Among 9 crystals with the Heusler structure, we look for one with a minimum optical phonon frequency of 87.79 cm⁻¹, within 5.00 cm⁻¹. The minimum optical phonon frequency is calculated with PET-OMAD-S using UPET 0.3.1, for one candidate after another.

The table below gives the known mean atomic mass of each candidate.

| candidate | mean atomic mass (u) |
|---|---|
| LiZnCu2 | 50 |
| LiGa2Pd | 63 |
| TiZnPd2 | 82 |
| LiZn2Ru | 60 |
| Ti2PtMo | 97 |
| LuInAu2 | 171 |
| Al2NiRu | 53 |
| VGaFe2 | 58 |
| Ti2AlMo | 55 |

For crystals with the Heusler structure, a higher mean atomic mass has mostly gone together with a lower minimum optical phonon frequency in earlier results. We use this to decide which candidate to try.

The first candidate is Ti2AlMo, with a minimum optical phonon frequency of 177.14 cm⁻¹. Too high. Ti2PtMo, with a higher mean atomic mass of 97 u, comes next. It yields 173.05 cm⁻¹. This is too high, so a crystal with a higher mean atomic mass comes next: LuInAu2, with 171 u. It gives 70.03 cm⁻¹. After three runs, it is worth taking stock. The rule behind the search, together with the values computed so far, places the wanted mean atomic mass between 97 u and 171 u. None of the candidates left to try has a value in that interval, so the search stops at this point. Of the crystals computed, LuInAu2 came closest, at 70.03 cm⁻¹.